## On the strain along [100] under uniaxial stress required for a given band gap of ZrHfO4 (Cmmm)

For ZrHfO4 (Cmmm), the strain along [100] under uniaxial stress is sought at which the band gap comes to 3.43 eV, within 0.01 eV. Each run is a calculation with WC in SIESTA. The set of settings at which calculations were possible is limited to 0, +1, +2 and +3 %.

At 0 %, the initial run yields 3.53 eV. A value that is too high at an extreme setting leaves only one direction open. Accordingly, +1 % was examined next, and it gave 3.47 eV.

On a linear estimate from the last two points, the target should be reached at roughly +1.7 %. At +2 %, the nearest setting available, the calculation gives 3.42 eV. Since this agrees with the target of 3.43 eV to within the tolerance, the search concludes after three runs.